### Mean nearest-neighbour distance of ScN (rock salt) as a function of share of Sc replaced by Ga

The aim was to find the share of Sc replaced by Ga for which the mean nearest-neighbour distance of ScN (rock salt) equals 2.2260 Å within 0.0070 Å. All runs used r2SCAN in VASP. Calculations are available only at the following settings: 0, 25, 50, 75 and 100 %.

We began at 50 %, which yields 2.1933 Å. This is too low, and since the direction of change is not yet known, a second run was made at 75 %. It gives 2.1580 Å. From a linear estimate based on the last two runs, the target should be reached near 27 %. The run at 25 %, the nearest available setting, gives 2.2295 Å. The tolerance is thus satisfied, and the search terminates after three runs.

The following table gathers the runs described above, arranged in the order in which they were made.

```
share replaced (%),mean nearest-neighbour distance (Å)
50,2.1933
75,2.1580
25,2.2295
```